**Finding the biaxial strain in the (100) plane at which W3MoSi8 (Cmmm) reaches a given volume per atom**

We want to find the biaxial strain in the (100) plane that brings the volume per atom of W3MoSi8 (Cmmm) to 13.63 Å³, with a tolerance of 0.02 Å³, using r2SCAN calculations in VASP. Only the settings -0.5, 0, +0.5 and +1 % are open to calculation, so the search proceeds over this list alone.

We begin at -0.5 % and obtain 13.31 Å³. At this stage the value is too low. It is known that stretching a crystal usually gives it more volume, and so the setting 0 % should bring the value closer to the target. The run gives 13.42 Å³. A straight line through the last two runs reaches the target at about +0.95 %. The nearest available setting is +1 %, and it gives 13.64 Å³. The result is within the tolerance of the target, so we stop here, having made three runs.

To close the exercise, the table below summarizes each run in the sequence in which it was made.

| strain (%) | volume per atom (Å³) |
|---|---|
| -0.5 | 13.31 |
| 0 | 13.42 |
| 1 | 13.64 |